For WO3 (ReO3 type), the strain along [001] under uniaxial stress is varied until the maximum zone-centre phonon frequency without LO shift comes within 5 cm⁻¹ of 666 cm⁻¹. All runs use rev-vdW-DF2 in CP2K. Calculations can be run at -2, -1, 0, +1 and +2 % and at no other settings.

The search starts at 0 %. The result there is 582 cm⁻¹. The value is below the target. A second run at +1 % is needed to find the direction. It gives 581 cm⁻¹. Moving that way made things worse. The other side is tried next, at -1 %. The result is 620 cm⁻¹. The last change moved the value the right way. Going further, to -2 %, gives 663 cm⁻¹. This is within the tolerance of the target. The search ends.